### Which share of Pb replaced by Ag gives Pb (fcc) the volume per atom we want?

For Pb (fcc), which share of Pb replaced by Ag gives a volume per atom of 26.71 Å³, within 0.70 Å³? I find out by running PBEsol calculations in Quantum ESPRESSO 7.5. You can choose among 0, 25, 50, 75 and 100 %, since these are the settings at which runs can be done.

My first run, at 0 %, gives 29.98 Å³. Too high on the first run, at a setting that cannot be pushed further: so the remaining candidates all lie on one side. The next run uses 50 % and gives 22.81 Å³. A straight line through the last two runs reaches the target at about 23 %. The nearest setting available is 25 %, and it gives 26.45 Å³. Close enough: the search finishes here, after three runs in total.